The task is to find the share of Ga replaced by Al at which GaAs (zinc blende) has a band gap of 1.88 eV, to within 0.02 eV. Calculations with HSE06, run in VASP, are used for this. Structural relaxation preceded the calculations and was done with PBEsol. Only the settings 0, 25, 50, 75 and 100 % can be computed.

At 0 %, the starting point, the result is 1.41 eV. Since the first run sat at the end of the available range and fell short of the target, the remaining candidates all lie on one side. 25 % is taken next and yields 1.70 eV.

A straight line through the last two points puts the target near 41 %. We run at 50 %, the nearest available setting, and obtain 1.88 eV. Since this value is within the tolerance, no further run is needed. In total, the search took three runs.